A crystal with the wanted volume per atom, picked from crystals with the rock-salt structure

Looking for a volume per atom of 9.03 Å³ within 1.00 Å³ among 15 crystals with the rock-salt structure, calculating one candidate at a time with rSCAN in GPAW 26.7.0.

Here is the mean atomic mass for every candidate, known before the search:

\begin{tabular}{lr}
\hline
candidate & mean atomic mass (u) \\
\hline
CuO & 39.8 \\
CdO & 64.2 \\
HfN & 96.2 \\
LaAs & 106.9 \\
LiI & 66.9 \\
KI & 83.0 \\
InN & 64.4 \\
NbC & 52.5 \\
ZrN & 52.6 \\
CdTe & 120.0 \\
LaBi & 173.9 \\
FeO & 35.9 \\
TaN & 97.5 \\
InAs & 94.9 \\
YS & 60.5 \\
\hline
\end{tabular}

In earlier results for crystals with the rock-salt structure, those with a higher mean atomic mass mostly showed a larger volume per atom. So we lean on the mean atomic mass when choosing.

1. InAs goes first and gives 22.89 Å³.
2. Too high, so we chose NbC, with a lower mean atomic mass of 52.5 u. It gives 11.14 Å³.
3. Linear estimate: a mean atomic mass of about 44.9 u. The nearest remaining candidate is CuO at 39.8 u, which gives 9.26 Å³.

So this crystal is the one the search was after. Done after three runs.